One candidate at a time, PBE+D3(BJ) calculations in VASP 6.6.1 are used to find which of 11 crystals that contain oxygen reaches a band gap of 5.7 eV, to within 0.1 eV. The crystal structures had been relaxed beforehand with PBEsol.

Candidates and their mean atomic masses, known in advance:

| candidate | mean atomic mass (u) |
|---|---|
| ZnHgSeSO8 (Pm) | 42.1 |
| SiO2 (Pna2_1) | 20.0 |
| Ag8S3O (F-43m) | 81.3 |
| GeSnO4 (P2_1/c) | 42.6 |
| Li12Bi4SO11 (Amm2) | 40.3 |
| Cu2O (Pn-3m) | 47.7 |
| Li3SbO4 (I4/mmm) | 25.8 |
| SnSiO4 (Cmmm) | 35.1 |
| RbCeSeO (Pmm2) | 80.1 |
| In3Cu5O4 (Cm) | 60.5 |
| InGaZnO4 (R3m) | 44.8 |

In earlier results for crystals that contain oxygen, the band gap is mostly smaller where the mean atomic mass is higher. This was taken as a guide for the search among crystals that contain oxygen.

The first candidate is Cu2O. Its band gap comes out as 0.6 eV.

This is too low, so a crystal with a lower mean atomic mass is taken next: SiO2, with 20.0 u. It gives 5.7 eV.

This crystal is the one sought, and the search ends here.